# Finding the pressure that gives Ni2Ge (P6_3/mmc) a chosen volume per atom

The pressure is adjusted until the volume per atom of Ni2Ge (P6_3/mmc) lies within 0.020 Å³ of 11.314 Å³. Each run uses r2SCAN as implemented in VASP. The search is restricted to 0, 1.5, 3, 4.5 and 6 GPa, since runs are possible at these settings alone.

The initial setting is 0 GPa. It gives 11.514 Å³. The last result was too high. The correction follows from the fact that pressure lowers the volume per atom. The next run was made at 1.5 GPa. This gave 11.428 Å³. Following a straight line through the two latest results, the target should lie near 3.5 GPa. The run is made at 3 GPa and yields 11.345 Å³. A larger step in the same direction is needed. The run at 4.5 GPa gives 11.265 Å³. The target of 11.314 Å³ lies between the results for 3 GPa and 4.5 GPa. These two settings are neighbours among those available. Neither result lies within the tolerance. The closer of the two is 3 GPa, with 11.345 Å³. A straight line between the two results reaches the target at about 3.6 GPa.

All runs are collected in the following table. They appear in the order in which they were carried out.

| pressure (GPa) | volume per atom (Å³) |
|---|---|
| 0 | 11.514 |
| 1.5 | 11.428 |
| 3 | 11.345 |
| 4.5 | 11.265 |